Using PBEsol in VASP, I calculate the electronic permittivity of 12 crystals of space group P6_3mc one by one until one comes to 5.598, within 0.100. Before starting, I list the minimum direct gap of the candidates, which earlier calculations have already provided.

```
candidate,minimum direct gap (eV)
AlGa2N3,2.48
MgTe,2.36
TiSnO4,3.89
ScAl2N3,3.16
CaAlAsO,2.31
RbCdBr3,2.68
Al2GaN3,3.16
Zn3SeS2,1.56
CuCSN,2.30
Si2SnC3,2.38
CaAlPO,2.92
MgZnSe2,1.56
```

Earlier results for crystals of space group P6_3mc show that those with a larger minimum direct gap mostly have a lower electronic permittivity. I use this to choose the next candidate. My first calculation is for Si2SnC3, which gives 7.998. The result is above the target. I therefore choose ScAl2N3, with a larger minimum direct gap of 3.16 eV, and get 5.557. That fits 5.598 within the tolerance, and the search ends after two runs.